A search among crystals that contain nitrogen for a given band gap

To find a crystal among 9 crystals that contain nitrogen whose band gap equals 5.89 eV within 0.20 eV, we calculated the band gap candidate by candidate using HSE06@PBE in GPAW 26.7.0. All calculations were performed on structures that had previously been relaxed with PBE. The mean atomic mass of each candidate is already known and is listed in the following table.

```
candidate         mean atomic mass (u)
AlGa7N8 (F-43m)                     39
Al4Ga3InN8 (P-4)                    34
Si2CN4 (Aea2)                       18
Al2BN3 (P3m1)                       18
NaLi2C3N3O3 (Cm)                    14
AlGa3In4N8 (P-4)                    50
Hf2Ge3SnN8 (Pm)                     58
ZrHf2N4 (Pm)                        72
GaInBN3 (P3m1)                      40
```

Among crystals that contain nitrogen, earlier results indicate that a higher mean atomic mass is mostly accompanied by a smaller band gap. This relation was used to select the next candidate.

The search started with AlGa3In4N8, whose band gap comes out as 1.44 eV.

This is below the target, so we turned to a crystal with a lower mean atomic mass, namely NaLi2C3N3O3 (14 u), which gives 6.04 eV.

With agreement within the tolerance, this crystal is the one sought, found after two runs.